### A wanted minimum direct gap among crystals of three elements

We calculate the minimum direct gap of 9 crystals of three elements one after another, with r2SCAN in VASP, until one lands within 0.07 eV of 2.09 eV. The table lists the formation energy of every candidate, taken from earlier calculations.

```json
[
  {"candidate": "CaTiO3", "structure": "Pnma", "formation energy (eV/atom)": -3.488},
  {"candidate": "B2SeC", "structure": "I-42d", "formation energy (eV/atom)": 0.021},
  {"candidate": "MgZnO2", "structure": "I4_1/amd", "formation energy (eV/atom)": -2.304},
  {"candidate": "MgHF", "structure": "P4/nmm", "formation energy (eV/atom)": -1.931},
  {"candidate": "AlIn2Sb3", "structure": "C222_1", "formation energy (eV/atom)": -0.246},
  {"candidate": "Th2CeO6", "structure": "Immm", "formation energy (eV/atom)": -4.093},
  {"candidate": "TaNbO5", "structure": "Pm", "formation energy (eV/atom)": -3.012},
  {"candidate": "Cd5SeS4", "structure": "Cm", "formation energy (eV/atom)": -0.784},
  {"candidate": "LuAlO3", "structure": "Cm", "formation energy (eV/atom)": -3.387}
]
```

In crystals of three elements, a higher formation energy usually comes with a smaller minimum direct gap, according to earlier results. The search relies on this. The search begins with TaNbO5, whose minimum direct gap is 2.81 eV. The value is too high. Next comes MgHF, with a higher formation energy of -1.931 eV/atom, and it gives 2.03 eV. This crystal is the one the search looks for, and the search ends after two runs.